# Finding the strain along [0001] under uniaxial stress that gives MoN (P6_3/mmc) a chosen density

The goal is the strain along [0001] under uniaxial stress at which MoN (P6_3/mmc) has a density of 9.21 g/cm³, to within 0.01 g/cm³. Each run uses PBE in VASP. The available settings are -4.5, -3, -1.5 and 0 %. No others can be computed.

At 0 %, the result is 9.03 g/cm³. So far the result is too low. We know that stretching a crystal usually lowers its density. That points to -1.5 %, which gives 9.10 g/cm³.

A straight line through the last two runs reaches the target near -3.9 %. The nearest available setting is -4.5 %, which gives 9.21 g/cm³. This is within the tolerance. The search ends.